For CuI (P3m1), the aim is a volume per atom of 26.53 Å³, within 0.08 Å³. The biaxial strain in the (0001) plane is varied, and each setting is calculated with PBE+D3(BJ) in GPAW 26.7.0. Runs can be carried out at -2, -1, 0, +1 and +2 %, and at no other setting.

The initial run is made at 0 % and gives 25.77 Å³.

The value so far is too low. It is known that stretching a crystal usually gives it more volume. The next run therefore uses +1 %, which gives 26.15 Å³.

Drawing a straight line through the two latest points places the target near +2.0 %. The run is made at +2 %, the nearest available setting, and gives 26.53 Å³.

This meets the target of 26.53 Å³ within the tolerance. Three runs were needed in total.